Our question concerns GePbPBr (Pmn2_1): which biaxial strain in the (010) plane yields a band gap of 0.59 eV within 0.02 eV? We proceed by running rev-vdW-DF2 calculations in Quantum ESPRESSO. Calculations are available only at -2, -1, 0, +1 and +2 %, so the answer has to be one of these settings.

The first run, at 0 %, gives 0.48 eV.

Too low so far. Since one run alone does not show which way to go, a second one follows at +1 %, yielding 0.59 eV.

Since this is within the tolerance of the target value, the search is complete after two runs.